Among 11 crystals of space group Pm, we seek one whose band gap equals 2.93 eV within 0.10 eV. The band gap is computed with LDA in Quantum ESPRESSO 7.5, for a single candidate per run.

Previous calculations provide the mean nearest-neighbour distance of all candidates, and we summarise them in the table that follows.

\begin{tabular}{lr}
\hline
candidate & mean nearest-neighbour distance (Å) \\
\hline
NiPdSiGe & 2.3340 \\
Mn3AuIrMo3 & 2.5083 \\
ZrTiNi2Si4 & 2.4000 \\
In7BAs2P6 & 2.3836 \\
GaIn7As2P6 & 2.4841 \\
GeSn5N8 & 1.9643 \\
HfSi4GeN8 & 1.7519 \\
ScAl2GaP4 & 2.3607 \\
ZrTi3O8 & 1.8424 \\
Al3GaSb4 & 2.6301 \\
AlGa3As3P & 2.3875 \\
\hline
\end{tabular}

Among crystals of space group Pm, a larger mean nearest-neighbour distance mostly goes with a smaller band gap, as earlier results show. We use this to choose which candidate to calculate.

For ZrTiNi2Si4, the first candidate, the band gap is 0.00 eV.

Since we are below the target, we move to a smaller mean nearest-neighbour distance. ZrTi3O8, at 1.8424 Å, gives 3.00 eV.

This value matches the target of 2.93 eV, so the crystal is the one sought, and we stop here.